RPBE calculations with SIESTA locate the biaxial strain in the (001) plane giving RbAlO2 (Fd-3m) a minimum direct gap of 3.316 eV (tolerance 0.010 eV). The accessible settings are restricted to 0, +0.8, +1.6 and +2.4 %.

At 0 %, the result is 3.451 eV. The first run, at an extreme setting, gave a value too high, so only settings on one side remain. +0.8 % is next and gives 3.398 eV.

From a straight line through the last two points, the target lies near +2.04 %. The run at +2.4 %, closest to it, yields 3.287 eV. With the target enclosed by +0.8 % and +2.4 %, the next run is at +1.6 %. The result is 3.342 eV. Settings +1.6 % and +2.4 % are neighbours whose results enclose the target of 3.316 eV. Neither is within tolerance, so no setting qualifies. The closest result, 3.342 eV, comes from +1.6 %. A linear estimate places the target at about +1.98 %.